We want to find the strain along [111] under uniaxial stress that brings the transverse strain of TaZn2 (cubic Laves) to 0.24 %, with a tolerance of 0.02 %, using PBE calculations in the unnamed code. We are restricted to the settings -1, -0.5, +0.5 and +1 %, and no other runs can be performed.

At +0.5 %, the starting point, the result is −0.12 %. So far the value is too low. Since a crystal that is stretched in one direction usually shrinks across it, the next setting should lie on the side that corrects this, and we therefore try −0.5 %, which gives 0.13 %. The straight line through the two latest runs meets the target at about −0.94 %. Taking the nearest available setting, −1 %, we find 0.25 %. The result is within the tolerance of the target, so we stop here, having made three runs.